Setting the biaxial strain in the (10-10) plane for a target density in AlGaO3 (R32)

We look for the biaxial strain in the (10-10) plane that gives AlGaO3 (R32) a density of 5.304 g/cm³, within 0.010 g/cm³, using MACE-MPA-0 calculations in MACE. The available runs cover -3.6, -2.4, -1.2 and 0 % and nothing in between.

Starting from 0 %, the calculation gives 5.149 g/cm³. It is known that stretching a crystal usually lowers its density. With the current value too low, the search moves to −1.2 % and obtains 5.227 g/cm³. A linear estimate based on the last two runs lands at about −2.4 %, so the next run uses −2.4 %, the nearest available setting. It gives 5.306 g/cm³. The value meets the target of 5.304 g/cm³ within the tolerance. The search is complete after three runs.

All of the runs discussed above are gathered here in the order they were performed.

```
strain (%)  density (g/cm³)
0                     5.149
−1.2                  5.227
−2.4                  5.306
```